The task is to pick, from 13 films with (010) faces, a crystal whose ionisation energy is 4.53 eV, give or take 0.10 eV. Each candidate is calculated in turn with PBE+D3(BJ), using GPAW. The crystal structures used here were relaxed beforehand with a different method, PBE. Earlier calculations give us the band gap of every candidate. These values are collected in the following table.

```
candidate         crystal structure    film  band gap (eV)
ZnBe3O4(010)                   Amm2  17.0 Å            2.5
Hg3TeSe2(010)                  Imm2   6.8 Å            0.6
Al2O3(010)                     Pnnm  19.4 Å            3.2
Cu2ICl(010)                  Pmc2_1  14.0 Å            0.9
Li2AgBr3(010)                  C2/m  18.0 Å            2.4
Sb4Te3Se3(010)                 C2/m   4.2 Å            1.5
Ge2N2O(010)                  Cmc2_1   5.8 Å            1.6
BiSb3Te3Se3(010)                 Cm   4.2 Å            1.5
NaBiS2(010)                    Fdd2   8.8 Å            1.2
AlIn2As2P(010)                   Cm   8.4 Å            1.3
GeSnO4(010)                P2_12_12  10.2 Å            1.2
ZnSiN2(010)                  Pna2_1   9.5 Å            2.4
Ga3SbAsP(010)                    Cm   4.1 Å            1.4
```

Earlier calculations on films with (010) faces show a trend that guides our choice: crystals of this kind with a larger band gap mostly have a higher ionisation energy.

First we take ZnBe3O4(010), for which the ionisation energy is 6.54 eV. The result is above the target. Moving to a smaller band gap leads to Cu2ICl(010), whose band gap is 0.9 eV. The calculation gives 4.56 eV. This falls within the tolerance, so the search is complete after two runs, and this crystal is our answer.